At which biaxial strain in the (001) plane does the in-plane stress of Mn2FeNi9 (Cmmm) reach 5.030 GPa, within 0.600 GPa? This is answered with MACE-MPA-0 calculations in MACE. The accessible settings are limited to -2, -1, +1 and +2 %, and no intermediate values can be run.

At +1 %, the first run gives 2.705 GPa.

Physically, more stretching needs more tensile stress. The value so far being too low, the next run uses +2 % and produces 4.983 GPa.

The search is complete, since this value is within the tolerance.